Here we search for the thickness of a film with (10-10) faces that gives FeSb (NiAs type) a net spin moment per atom of 1.193 μB, with a tolerance of 0.020 μB, by running PBE calculations in SIESTA 5.4.2. The geometry of each crystal comes from an earlier relaxation with PBEsol, a separate method. Runs are available at 3.4, 6.8, 10.3 and 13.7 Å and at no other settings.

We start at 6.8 Å and get 1.009 μB.

That is too low. With one run we cannot yet tell which way to go, so we try 3.4 Å next and get 1.198 μB. This is within the tolerance of the target, so the search ends here after two runs.